Here's the question. We have 9 films with (110) faces. Which one has an electron affinity of 4.1 eV, within 0.1 eV? We calculate the electron affinity with LDA in PySCF, one candidate at a time. We didn't relax the structures in this step. They'd been relaxed with PBE before. We already know the band gap of each candidate from earlier calculations. Here they are.

```
candidate       crystal structure                     film  band gap (eV)
AlSb(110)             zinc blende                    8.8 Å           0.79
CdTe(110)             zinc blende                    9.4 Å           1.37
AlInSbAs(110)              P222_1                   13.1 Å           0.79
CaSe(110)               rock salt                   10.5 Å           1.50
InP(110)              zinc blende                   10.5 Å           0.90
Ga5Sb2As3(110)                  –  10 Å, Sb at the surface           0.27
SnSeS(110)                   Imma                    8.1 Å           0.50
BP(110)               zinc blende                   11.3 Å           0.20
InAs(110)             zinc blende                   10.9 Å           0.48
```

Earlier results on films with (110) faces tell us something. Band gaps and electron affinities mostly move in opposite directions there. A larger band gap points to a smaller electron affinity. That guides the search. For CaSe(110), the electron affinity is 2.9 eV. That's our starting point. Below target. Next is AlSb(110), whose band gap is smaller, at 0.79 eV. We get 4.3 eV. Draw a straight line through the last two results. Target at a band gap of about 0.89 eV. So we take InP(110), whose band gap is 0.90 eV. That gives 4.5 eV. With InP(110) we drifted away from the target. So there's more to it than the band gap. Let's continue. Next, CdTe(110) was chosen for its larger band gap of 1.37 eV, since the previous value was too high. It yields 4.1 eV. This crystal fits. The search ends here.